# Search among films with (001) faces for a target electron affinity

The aim is to identify which of 8 films with (001) faces has an electron affinity of 1.42 eV within 0.20 eV. Candidates are calculated one after another with vdW-DF-cx in SIESTA. Prior to these calculations, all structures were relaxed with PBEsol.

The band gap of each candidate, known from earlier calculations, is listed below.

| candidate | crystal structure | film | band gap (eV) |
|---|---|---|---|
| La2O3(001) | P-3m1 | 12.1 Å | 4.0 |
| HfO2(001) | Pbca | 10.1 Å | 3.3 |
| RhAsTe(001) | P2_13 | 6.2 Å | 0.3 |
| ZrGeO4(001) | I4_1/a | 7.9 Å | 3.9 |
| Al4GeO8(001) | C2/m | 7.6 Å | 1.7 |
| ZrTiO4(001) | P2_1 | 10.1 Å | 2.7 |
| RbCl(001) | rock salt | 6.5 Å | 5.5 |
| Ba2ZrO4(001) | I4/mmm | 13.4 Å | 2.9 |

For films with (001) faces, it is known from earlier results that a larger band gap is mostly accompanied by a smaller electron affinity. This trend is used to select the next candidate.

As the first candidate, HfO2(001) is calculated, and its electron affinity comes out as 3.85 eV.

The last result exceeds the target. A candidate with a larger band gap is therefore calculated: RbCl(001) (5.5 eV), which yields 0.35 eV.

The last result falls short of the target. A candidate with a smaller band gap is therefore calculated: La2O3(001) (4.0 eV), which yields 1.43 eV.

The search ends here, since this crystal reaches the target of 1.42 eV within the tolerance after three runs.